**Share of Sb replaced by As and the mean nearest-neighbour distance of GaIn4Sb5 (Imm2)**

Calculations with LDA in CP2K were run to find the share of Sb replaced by As that brings the mean nearest-neighbour distance of GaIn4Sb5 (Imm2) to 2.7247 Å, within 0.0090 Å. At present, runs can be set up at 0, 40, 60, 80 and 100 % only.

At 80 %, the first run gives 2.5644 Å. The result falls short of the target. To find which way to move, a second run is made at 40 %, with 2.6101 Å. The last step went the right way but not far enough, so the next run is at 0 %, further on. It gives 2.7300 Å. This meets the target: at 0 %, the value is 2.7300 Å, after three runs in total.

For reference, the complete set of runs is tabulated here in chronological order.

| share replaced (%) | mean nearest-neighbour distance (Å) |
|---|---|
| 80 | 2.5644 |
| 40 | 2.6101 |
| 0 | 2.7300 |